## Determination of the thickness of a film with (10-10) faces at which CdTe (wurtzite) attains a specified electron affinity

The thickness of a film with (10-10) faces at which the electron affinity of CdTe (wurtzite) reaches 4.05 eV, within 0.04 eV, is sought. It is determined by calculations with PBE+D3 in GPAW 26.7.0. The geometries used here had been relaxed with PBE. Runs are limited to the following settings: 4, 8.1, 12.1 and 16.2 Å.

The first run, at 16.2 Å, gives 4.18 eV. The first run was made at an extreme of the available settings, and the value obtained was too high. Only the settings on one side therefore remain, and 12.1 Å is taken next. It gives 4.07 eV. The target of 4.05 eV is thus reached within the tolerance, and the search ends here.